Finding a target formation energy in crystals of space group C2/m

Which of 14 crystals of space group C2/m has a formation energy of -0.6916 eV/atom, within 0.0800 eV/atom? We calculate the formation energy one candidate at a time with PBE+D3(BJ) in the unnamed code. Earlier calculations give the mean nearest-neighbour distance of each candidate. They are listed below.

| candidate | mean nearest-neighbour distance (Å) |
|---|---|
| Ni2CuI6 | 2.6992 |
| ZrHf2Te2S4 | 2.6078 |
| Sn3Se4S2 | 2.6487 |
| ReMoS4 | 2.3849 |
| Ca3MgCl8 | 2.6105 |
| Ga4GeO8 | 1.8666 |
| Pt3Te4Se2 | 2.6205 |
| Ti2Cd2P3Cl3 | 2.4858 |
| PtSnSe4 | 2.5634 |
| HfPt3Se8 | 2.5394 |
| HfVS4 | 2.4135 |
| HfWSi2O8 | 1.7742 |
| HfPt2Te6 | 2.7351 |
| TiSeS | 2.4520 |

For crystals of space group C2/m, those with a larger mean nearest-neighbour distance mostly have a higher formation energy. We use this to choose the next candidate.

1. For HfPt2Te6, the first candidate, the formation energy is -0.4427 eV/atom.
2. Above target. Sn3Se4S2 has a smaller mean nearest-neighbour distance, 2.6487 Å, and gives -0.4258 eV/atom.
3. Sn3Se4S2 does not follow the rule of thumb and lands further off. The mean nearest-neighbour distance is not the whole story. We go on. Since the result is too high, the next candidate has a smaller mean nearest-neighbour distance: HfPt3Se8, at 2.5394 Å, giving -0.5330 eV/atom.
4. Fitting a straight line to the last two results points to about 2.3777 Å in mean nearest-neighbour distance. Among those left, ReMoS4 is nearest with 2.3849 Å. Its result is -0.7236 eV/atom.

This crystal fits, and the search is done after four runs.